The question here is which of 10 crystals of three elements has an effective hole mass of 0.791 mₑ, within 0.050 mₑ. We calculate the effective hole mass for one candidate at a time with r2SCAN+D4 in VASP 6.6.1. Before these calculations, all structures were relaxed with r2SCAN.

Here is the minimum direct gap of each candidate, taken from earlier calculations.

```
candidate           minimum direct gap (eV)
SrCu2O2 (I4_1/amd)                     2.14
Zn5Te3Se2 (Cm)                         1.59
AlIn3N4 (Pm)                           0.74
CaCu2O2 (I4_1/amd)                     1.72
BaCu2O2 (I4_1/amd)                     1.65
Ba2Bi2O5 (P2_1/c)                      2.39
Ca5ZnO6 (P-6m2)                        2.97
Cd5Te3Se2 (Cm)                         0.96
Al5GaN6 (P31m)                         4.43
Zn5Cd3S8 (P3m1)                        1.70
```

The choice is guided by a trend seen in earlier results for crystals of three elements: the ones with a larger minimum direct gap mostly have a larger effective hole mass.

First up is CaCu2O2, with an effective hole mass of 0.620 mₑ. That is too low. The next candidate, Ba2Bi2O5, has a larger minimum direct gap (2.39 eV) and gives 1.462 mₑ. The result is above the target, so we move to a smaller minimum direct gap and try SrCu2O2, at 2.14 eV. It gives 0.783 mₑ. This is close enough to the target of 0.791 mₑ, so the search ends with this crystal after three runs.